## Mean nearest-neighbour distance of Cd6Te5Se (P31m) as a function of biaxial strain in the (0001) plane, and where it meets the target

We want to know at which biaxial strain in the (0001) plane the mean nearest-neighbour distance of Cd6Te5Se (P31m) comes to 2.8174 Å, give or take 0.0010 Å. The calculations were done with SevenNet-l3i5 in SevenNet 0.13.0. I should say that runs are possible at 0, +0.8, +1.6 and +2.4 % and at nothing in between.

The first setting tried was 0 %, and it gave 2.8012 Å. Up to now the value is too low. It is known that stretching a crystal usually moves its atoms apart. Following that, the search moves on to +1.6 %, where the result is 2.8179 Å. With 2.8179 Å at +1.6 %, the target is met. In all, this took two runs. Between the runs, an interpolation puts exactly 2.8174 Å at about +1.552 %.